### Search over share of In replaced by Cd for a target lattice parameter a of SrAl2InSb (P3m1)

For SrAl2InSb (P3m1), the question was at which share of In replaced by Cd its lattice parameter a would equal 4.486 Å, within 0.009 Å. It was answered with PBEsol calculations run in CP2K 2026.2. Runs were possible only at 0, 33.3, 66.7 and 100 %.

At 66.7 %, the first result was 4.461 Å. Since the result was too low and a single run did not show the direction, 0 % was tried next. The value there was 4.555 Å.

A straight line through the last two runs reached the target at about 49 %. The nearest available setting was 33.3 %, which gave 4.508 Å. Since 33.3 % and 66.7 % are neighbouring settings and their results enclosed 4.486 Å, no further runs were possible. Neither was within the tolerance. The closest value, 4.508 Å, came from 33.3 %, and a straight line between the two results reached the target at about 49 %.